Searching crystals that contain sodium for a target band gap

Which of 12 crystals that contain sodium has a band gap of 2.420 eV, within 0.100 eV? The band gap is calculated with B3LYP in VASP, one candidate at a time. All structures were first relaxed with PBEsol. Only then were the listed properties calculated, with a different method. The mean atomic mass of each candidate is already known and is listed in the table below.

| candidate | mean atomic mass (u) |
|---|---|
| NaNO3 (R-3c) | 17.0 |
| Na3Sb (P6_3/mmc) | 47.7 |
| NaLiGeTeO6 (R3) | 32.6 |
| NaLiO (half-Heusler) | 15.3 |
| NaBrF (I4/mmm) | 40.6 |
| Na3CuO3 (P4_2/mnm) | 25.8 |
| NaLiN2O6 (R-3) | 15.4 |
| NaScF4 (R-3m) | 24.0 |
| NaCu7O4 (P2/m) | 44.3 |
| NaCrS2 (R-3m) | 34.8 |
| NaIn3Sb2Te2 (P-4m2) | 108.3 |
| Cs2NaBiBr6 (Fm-3m) | 97.7 |

For crystals that contain sodium, previous results suggest a simple guide: where the mean atomic mass is higher, the band gap is mostly smaller. The candidates are picked with this in mind. For NaCrS2, the first candidate, the calculated band gap is 2.826 eV. That is too high, so the next candidate has a higher mean atomic mass: NaBrF, with 40.6 u. It gives 2.482 eV. That is within the tolerance of the target, and this crystal is the one we wanted.